This entry finds the strain along [010] under uniaxial stress at which the mean nearest-neighbour distance of TiNiSi (Pnma) reaches 2.4155 Å, within 0.0010 Å. Calculations with MACE-MPA-0 in MACE supply each value. Only the settings -3, -1.5, 0, +1.5 and +3 % are available for this search.

Starting at 0 %, the calculation gives 2.4047 Å. The value so far is too low. Since stretching a crystal usually moves its atoms apart, the search moves to +1.5 %, which gives 2.4121 Å. Continuing the same way, the search tries +3 %, which yields 2.4154 Å. This meets the target of 2.4155 Å within the tolerance, so no further run follows.